**Searching crystals of space group P6/mmm for a given volume per atom**

To find a crystal with a volume per atom of 44.11 Å³, within 1.00 Å³, candidates from a set of 12 crystals of space group P6/mmm are calculated one by one. The calculations use PBE in the unnamed code.

For every candidate, the mean atomic mass is already known. It is given in the following table.

```
candidate,mean atomic mass (u)
Rh2Ru,102.30
Ba,137.33
ScS4,34.64
Sr4AgRu,93.24
Li2ZrO2,27.42
Ca3As2,54.02
NaTi2,39.57
CdO5,32.07
Zr4Si3,64.16
Ba2Cu,112.74
InTe4,125.04
Ga2Mo,78.47
```

Within crystals of space group P6/mmm, previous results show a link between the two properties: a higher mean atomic mass mostly means a larger volume per atom. The next candidate is chosen with this in mind. The search starts with Rh2Ru, whose volume per atom turns out to be 14.25 Å³. The last result is too low, so a crystal with a higher mean atomic mass is next: Ba, whose mean atomic mass is 137.33 u. It gives 62.19 Å³. By a linear estimate from the last two results, the target corresponds to a mean atomic mass near 124.12 u. The closest remaining candidate is InTe4 (125.04 u), which yields 44.47 Å³. It matches the target of 44.11 Å³, so the search ends here.